For Si11Sn (C222), we look for the biaxial strain in the (001) plane at which the strain normal to the plane equals −1.0 % within a tolerance of 0.1 %. The answer is found by running r2SCAN calculations in VASP 6.6.1 at several settings. Because runs are possible only at -1.5, -0.75, +0.75 and +1.5 %, any setting outside this list lies beyond what the data set can address.

A first calculation at −0.75 % returns 0.4 %. The result up to here was too high. Given that a crystal that is stretched in a plane usually gets thinner across it, the appropriate next setting was +0.75 %, and it gave −0.5 %. A linear estimate from the last two runs places the target near +1.58 %, so the next run is made at the nearest available setting, +1.5 %. It yields −1.0 %. With this the search was complete, since the result is within the tolerance.